Finding the strain along [001] under uniaxial stress that gives Ti2Ta2Co5Ni (P4mm) a target uniaxial stress

The aim of this search is to find the strain along [001] under uniaxial stress at which the uniaxial stress of Ti2Ta2Co5Ni (P4mm) reaches -1.96 GPa, within 0.40 GPa. Each run is a PET-OMat-S calculation in UPET. Calculations are possible at -2, -1, +1 and +2 %. Settings in between these values are not covered.

The first run, at -2 %, gives -3.81 GPa. Because more stretching needs more tensile stress, and the value so far is too low, the workflow moves to +1 %. This run gives 1.83 GPa. The last two results define a straight line that reaches the target at about -1.0 %. Since the closest setting available is -1 %, the next run uses it and gives -1.95 GPa. This result is within the tolerance, so the search ends here.

All of the runs from the steps above are collected here in the order they were carried out.

| strain (%) | uniaxial stress (GPa) |
|---|---|
| -2 | -3.81 |
| 1 | 1.83 |
| -1 | -1.95 |